It is to be found which of 11 films with (100) faces that contain tin reaches a surface energy of 0.91 J/m² to within 0.03 J/m². For this, PBEsol calculations in VASP are run on one candidate at a time. Values of mean nearest-neighbour distance from earlier calculations are given below for each candidate.

| candidate | crystal structure | film | mean nearest-neighbour distance (Å) |
|---|---|---|---|
| VSnO4(100) | Cmmm | 9.7 Å | 1.91 |
| GeSnO4(100) | Pmn2_1 | 7.7 Å | 1.90 |
| ZrCuSn2(100) | P4/nmm | 4.1 Å | 2.65 |
| Si4SnC(100) | Imm2 | 7.1 Å | 2.15 |
| AlSnBrN2(100) | I-4m2 | 5.5 Å | 2.04 |
| Au2SnTe3(100) | Imm2 | 6.8 Å | 2.69 |
| Ag3Sn(100) | Pmmn | 7.1 Å | 2.91 |
| Ag2PdSn(100) | Pmn2_1 | 4.7 Å | 2.76 |
| Ni2CuSn(100) | Ama2 | 6.4 Å | 2.54 |
| Si2Ge2SnC(100) | Imm2 | 5.6 Å | 2.10 |
| Sr2HfSnO6(100) | I4/m | 5.7 Å | 2.08 |

In choosing candidates, use is made of earlier results for films with (100) faces that contain tin, in which a lower surface energy was mostly found where the mean nearest-neighbour distance was larger. A first calculation was made for Si2Ge2SnC(100), giving 1.16 J/m². Since the result was too high, Si4SnC(100) was chosen next for its larger mean nearest-neighbour distance of 2.15 Å. A value of 1.01 J/m² was obtained. That is too high, so the next candidate should have a larger mean nearest-neighbour distance: Ni2CuSn(100), with a mean nearest-neighbour distance of 2.54 Å. It gives 1.43 J/m². Contrary to the rule of thumb, Ni2CuSn(100) gave a value further from the target, which shows that the mean nearest-neighbour distance does not decide the matter alone. The search was then continued. Since the result was too high, Ag3Sn(100) was chosen next for its larger mean nearest-neighbour distance of 2.91 Å. A value of 0.79 J/m² was obtained. A linear estimate from the last two results places the target near a mean nearest-neighbour distance of 2.84 Å. The closest remaining candidate is Ag2PdSn(100), at 2.76 Å, for which 0.91 J/m² was obtained. The result matches the target, 0.91 J/m², and this crystal is accepted. The search is completed after five runs.